# KLuS2 (R-3m): adjusting biaxial strain in the (10-10) plane to reach a given strain normal to the plane

Target: a strain normal to the plane of 1.79 % for KLuS2 (R-3m), to within 0.20 %, by varying the biaxial strain in the (10-10) plane. Calculations were done with PET-OMat-S+D3(BJ) in UPET. The settings open to us are limited to -3, -1.5, +1.5 and +3 %.

At +1.5 % the result is -0.88 %. The current value is too low. As a crystal that is stretched in a plane usually gets thinner across it, -1.5 % is the sensible next step, and it gives 0.90 %. The last two points, joined by a straight line, meet the target at about -3.0 %. We used -3 %, the nearest setting, which gives 1.87 %. That is within the tolerance of the target, so the search stops here.